### Target formation energy within crystals that contain vanadium

Target: a formation energy of -0.482 eV/atom, within 0.050 eV/atom, among 11 crystals that contain vanadium. Candidates are run one by one with LDA in ABINIT.

The table lists the volume per atom of every candidate, taken from earlier calculations.

| candidate | structure | volume per atom (Å³) |
|---|---|---|
| Nb2VB6 | R-3m | 8.53 |
| VAlFe2 | Heusler | 10.87 |
| VC | WC type | 8.82 |
| Ta3V | Fm-3m | 16.02 |
| VRuSi | half-Heusler | 14.77 |
| ZrVC2 | P4/mmm | 10.62 |
| Sr2VAlO6 | Fm-3m | 10.47 |
| VInFe2 | Heusler | 12.36 |
| VWN2 | P-6m2 | 9.07 |
| VH | rock salt | 7.24 |
| V3Au | Pm-3n | 13.52 |

Earlier results show a pattern for crystals that contain vanadium. Those with a larger volume per atom mostly also have a higher formation energy, which guides the next pick.

Nb2VB6 is run first and yields -0.761 eV/atom.

That is too low, so a crystal with a larger volume per atom is next: VWN2, at 9.07 Å³. It gives -1.174 eV/atom.

This runs against the rule of thumb: VWN2 lands further from the target. Volume per atom is not the only factor. To bring the value up, VAlFe2 follows, whose volume per atom of 10.87 Å³ is larger. Result: -0.516 eV/atom.

That matches the target of -0.482 eV/atom, so this is the crystal sought. The search ends after three runs.